### A crystal with a given shear modulus among crystals that contain titanium

Which of 9 crystals that contain titanium has a shear modulus of 37 GPa, within 5 GPa? The shear modulus is calculated one candidate at a time with PET-OMat-S in UPET.

Earlier calculations provide the formation energy for all candidates. They are listed here.

```
candidate	formation energy (eV/atom)
Ti2AlCo (P4/mmm)	-0.355
Hf3Ti2CrN6 (Pm)	-1.548
TiWSN (P-6m2)	-0.769
ZrTiC2 (P4/nmm)	-0.822
TiAlAg2 (Cmcm)	-0.091
TiCoNiSi2 (I-4m2)	-0.615
TiCrSe2 (P-3m1)	-0.683
TiTaC2 (P4/mmm)	-0.825
Ti4AlInC2 (P-6m2)	-0.717
```

Earlier data on crystals that contain titanium show a trend. A higher formation energy mostly comes with a lower shear modulus.

The search begins with Hf3Ti2CrN6. The calculated shear modulus is 135 GPa.

The value is above the target, so we pick a higher formation energy. TiTaC2 has −0.825 eV/atom and gives 187 GPa.

TiTaC2 did not follow the expected trend. Its result moved away from the target, so the formation energy does not explain everything. The search continues. To bring the value down, a crystal with a higher formation energy is chosen. This is TiAlAg2 (−0.091 eV/atom), which gives 41 GPa.

This meets the target of 37 GPa. The search ends here.